We require the pressure that brings the Fermi velocity of TiAl (P4/mmm) to 3.73 ×10⁵ m/s (tolerance 0.01 ×10⁵ m/s). Runs were made with Elk at the LDA level. All structures were first relaxed at the PBEsol level. For this study, calculations are possible at 0, 3, 6 and 9 GPa and at no other setting.

The initial run was made at 9 GPa and gave 3.77 ×10⁵ m/s. Because the first setting was at the edge of the range and its value was too high, the remaining settings all lie in one direction. 6 GPa follows and returns 3.73 ×10⁵ m/s. That lies within tolerance, and no further runs are needed.